Sought: the strain along [010] under uniaxial stress that gives TiTaSiGe (Pmm2) a uniaxial stress of -0.997 GPa, within 0.200 GPa. All runs were made with r2SCAN in VASP. No settings other than -2, -1, +1 and +2 % were considered in the calculations.

The first run, at +1 %, gives 0.780 GPa.

The next run used -2 %, which gave -2.243 GPa. This setting was chosen on the side indicated by physics, since more stretching needs more tensile stress and the preceding value was too high.

A linear estimate through the last two results gives about -0.8 %. The closest available setting, -1 %, is used next and yields -0.868 GPa.

The target -0.997 GPa is thereby reached within the tolerance, and no further runs were made.